This search looked for a crystal among 13 sheets that contain hafnium whose ionisation energy was 7.793 eV to within 0.100 eV. Each candidate was calculated separately with PBE+D3(BJ) in VASP.

Earlier calculations had already given band gap for every candidate. These values are listed below.

| candidate | form | band gap (eV) |
|---|---|---|
| LiHf2CuSe5 | single layer | 0.393 |
| ZrHf2S6 | single layer | 1.150 |
| Hf3SeS5 | 3 layers | 0.944 |
| ZrHf2Se6 | 3 layers | 0.304 |
| ZrHf3S8 | 2 layers | 1.065 |
| HfO2 | 3 layers | 4.681 |
| Hf2Se3S | 3 layers | 0.440 |
| ZrHfO4 | 2 layers | 4.385 |
| ZrHf2TiS8 | single layer | 0.625 |
| HfSn3Se8 | 3 layers | 0.282 |
| ZrHfSe4 | single layer | 0.391 |
| ZrHf3Se7S | 2 layers | 0.399 |
| ZrHf4S10 | single layer | 1.145 |

Earlier results for sheets that contain hafnium showed that those with a larger band gap mostly had a higher ionisation energy. This guided the choice of candidates. For the first candidate, HfSn3Se8, the calculated ionisation energy was 5.953 eV. To bring the value up toward the target, ZrHfO4 was taken next for its larger band gap of 4.385 eV. The result was 7.830 eV. Its result lay close enough to the target of 7.793 eV, so this was the crystal that was looked for.